Screening films that contain oxygen for a chosen electron affinity

The task: find which of 13 films that contain oxygen reaches an electron affinity of 4.351 eV, within 0.100 eV, calculating one candidate at a time with PBEsol in GPAW. Before these calculations, all structures had been relaxed with r2SCAN.

Known values of band gap from earlier calculations:

```json
[
  {"candidate": "PbSO3(010)", "crystal structure": "P2_1/m", "film": "8.0 Å", "band gap (eV)": 2.325},
  {"candidate": "HfSnO4(110)", "crystal structure": "I4_1md", "film": "7.2 Å", "band gap (eV)": 2.240},
  {"candidate": "SnSiO4(110)", "crystal structure": "C222_1", "film": "15.3 Å", "band gap (eV)": 2.649},
  {"candidate": "Ag2CO3(001)", "crystal structure": "P2_1/m", "film": "4.9 Å", "band gap (eV)": 1.431},
  {"candidate": "ZnO(10-10)", "crystal structure": "wurtzite", "film": "8.5 Å", "band gap (eV)": 0.992},
  {"candidate": "GeO2(001)", "crystal structure": "P4_12_12", "film": "7.2 Å", "band gap (eV)": 2.344},
  {"candidate": "Li2GeO3(100)", "crystal structure": "Cmc2_1", "film": "14.5 Å", "band gap (eV)": 3.829},
  {"candidate": "PbHBrO(100)", "crystal structure": "Pnma", "film": "3.6 Å", "band gap (eV)": 2.643},
  {"candidate": "MgZnO2(001)", "crystal structure": "–", "film": "8 Å, Zn at the surface", "band gap (eV)": 1.361},
  {"candidate": "KAlMo2O8(10-10)", "crystal structure": "P-3m1", "film": "4.9 Å", "band gap (eV)": 0.404},
  {"candidate": "SiGeO4(010)", "crystal structure": "Pc", "film": "14.2 Å", "band gap (eV)": 3.224},
  {"candidate": "CaSO4(001)", "crystal structure": "Cmcm", "film": "10.5 Å", "band gap (eV)": 5.516},
  {"candidate": "ZrHfTi2O8(100)", "crystal structure": "Imm2", "film": "10.1 Å", "band gap (eV)": 1.768}
]
```

Among films that contain oxygen, a larger band gap mostly goes with lower values of electron affinity, according to earlier results. The search uses this. The search starts with GeO2(001): 5.371 eV. This is above the target. A candidate with a larger band gap should help, and Li2GeO3(100) has one, at 3.829 eV. Its result is 2.309 eV. By a straight line through the last two points, the target lies at a band gap near 2.839 eV. The closest candidate left, SnSiO4(110) at 2.649 eV, yields 5.483 eV. A linear estimate from the last two results points to a band gap of about 3.070 eV. The nearest remaining candidate is SiGeO4(010), at 3.224 eV, which gives 4.443 eV. Being close enough to 4.351 eV, this crystal ends the search.